**Finding the biaxial strain in the (0001) plane that gives Mo2N (R-3m) its desired density**

The aim here is to find the biaxial strain in the (0001) plane at which Mo2N (R-3m) attains a density of 9.65 g/cm³, to within 0.01 g/cm³. The answer comes from calculations with PET-OMat-S, run in UPET. Within this study, a crystal can be computed at -2.25, -1.5, -0.75 and 0 % only.

The first run, at 0 %, gives 9.45 g/cm³. It is well established that stretching a crystal usually lowers its density. As the current result was too low, the setting -1.5 % was the sensible next choice, and it returned 9.58 g/cm³.

A straight line through the last two runs reaches the target at about -2.31 %. The nearest available setting is -2.25 %, which gives 9.65 g/cm³. That is close enough to the target of 9.65 g/cm³, so the search stops after three runs.